The target is an effective electron mass of 0.74 mₑ, with a tolerance of 0.03 mₑ, among 12 crystals that contain bismuth. Each candidate is calculated separately with LDA in VASP. Here is the band gap of each candidate, taken from earlier calculations:

```
candidate    structure  band gap (eV)
MgSnBi2O6           R3           3.00
Ba3NaBiO6         R-3c           2.06
TaSn2BiO6          R-3           1.84
Ba2TaBiO6        Fm-3m           2.39
ScAlBi2O6           R3           2.91
YBiCl2O2          Pmm2           3.47
ScAlBi2O6        P-6m2           1.10
Cs2NaBiF6        Fm-3m           4.87
Na2SnBiAsS6         P3           0.83
LaAl2BiO6          R32           2.75
Li2NbBiO6          R-3           1.61
Cs2LiBiCl6      P4/mmm           1.25
```

For crystals that contain bismuth, earlier results link a larger band gap to a larger effective electron mass in most cases. This is used to pick the next candidate. I started with Cs2NaBiF6 and got an effective electron mass of 1.26 mₑ. That is too high, so the next pick has a smaller band gap: ScAlBi2O6 (R3), with 2.91 eV. It gives 0.56 mₑ. The straight line through the two most recent results crosses the target at a band gap of about 3.41 eV. YBiCl2O2, at 3.47 eV, is the closest candidate left and gives 0.71 mₑ. That result is within the tolerance of the target, so this is the crystal the search was after.